The aim here is to find the biaxial strain in the (0001) plane at which the density of Pb2TeSe (R-3m) equals 7.838 g/cm³ to within 0.008 g/cm³. The calculations use PBE as implemented in CP2K 2026.2. Calculations are available only at -1, -0.5, 0, +0.5 and +1 %.

The first run, at 0 %, gives 7.912 g/cm³. It is known that stretching a crystal usually lowers its density. Given a result that is too high, the search continued with +0.5 %, which gave 7.873 g/cm³. A straight line through the previous two results crosses the target at about +0.95 %. Taking the nearest available setting, +1 %, yields 7.834 g/cm³. The result is close enough to 7.838 g/cm³ to lie within the tolerance, so the search stops here.

Every run mentioned above appears in the following table, ordered as the runs were carried out.

```
strain (%)  density (g/cm³)
0                     7.912
0.5                   7.873
1                     7.834
```